Which of 11 crystals that contain potassium has an electronic permittivity of 1.950, within 0.060? The search answers this by calculating one candidate at a time with PBEsol in VASP. For each candidate, the minimum direct gap is already known from previous calculations. The table collects these values.

| candidate | structure | minimum direct gap (eV) |
|---|---|---|
| K3IBr2 | P-6m2 | 3.46 |
| K2BaGeO4 | I-4 | 2.98 |
| KNaS | Pnma | 2.54 |
| CsKSiF6 | F-43m | 7.15 |
| K2GeSnO4 | C2 | 2.64 |
| K3NaCr2O8 | P-3m1 | 2.96 |
| K2Na3Cl5 | I4/mmm | 4.81 |
| KAlO2 | Fd-3m | 2.88 |
| K2LaAgCl6 | Fm-3m | 3.62 |
| KNbO3 | Amm2 | 2.75 |
| K4SnO4 | P-43m | 2.57 |

The choice of candidates is guided by earlier results. For crystals that contain potassium, those with a larger minimum direct gap mostly have a lower electronic permittivity.

A first calculation for K2GeSnO4 yields an electronic permittivity of 3.940. The value is above the target. The next candidate should have a larger minimum direct gap. K2Na3Cl5 has 4.81 eV, and it gives 2.482. Too high a value calls for a larger minimum direct gap. The next candidate is CsKSiF6, at 7.15 eV. The result is 1.970. This is within the tolerance. This crystal is the one sought.